**A screen of crystals with the half-Heusler structure for a chosen volume per atom**

The question was which of 9 crystals with the half-Heusler structure had a volume per atom of 19.902 Å³, within 0.400 Å³. We calculated the volume per atom one candidate at a time, with PBE in Quantum ESPRESSO. For each candidate, the mean atomic mass was known in advance. The table gives it.

| candidate | mean atomic mass (u) |
|---|---|
| KNaTe | 63.2 |
| NaLiO | 15.3 |
| CdCuSb | 99.2 |
| YNiBi | 118.9 |
| HfNiSn | 118.6 |
| KAgO | 54.3 |
| NiIrSi | 93.0 |
| NaBeAs | 35.6 |
| LiZnN | 28.8 |

For crystals with the half-Heusler structure, earlier data linked mean atomic mass and volume per atom. A higher mean atomic mass mostly came with a larger volume per atom. That guided which candidate we tried.

The first candidate was NiIrSi. Its volume per atom came out as 14.254 Å³. The result was below the target. We chose YNiBi, whose mean atomic mass was higher at 118.9 u. It gave 22.785 Å³. A linear estimate placed the target at a mean atomic mass of about 110.1 u. Among the remaining crystals, HfNiSn was closest at 118.6 u. It came out at 19.158 Å³. The target window for mean atomic mass was set at 118.6 u to 118.9 u. It followed from the earlier results and the rule that guided the search. No candidate left untried had a mean atomic mass inside it. The nearest value was HfNiSn's, 19.158 Å³. The search ended there.